This search aimed to find the share of Si replaced by B that brings the distance to the site's neighbours of CdSiP2 (I-42d) to 2.011 Å, within 0.001 Å. All runs used PBEsol in the unnamed plane-wave code. Only the settings 0, 6.25, 10 and 25 % were available for the runs.

A first run was made at 0 % and gave 2.255 Å.

After the first run at the end of the range gave too high a value, the only settings left were on one side of it. We ran 10 % next. The result was 2.008 Å.

The results at 0 % and 10 % bracketed the target. A run at 6.25 %, in between, gave 2.011 Å.

That result met the target of 2.011 Å, and no further runs were made.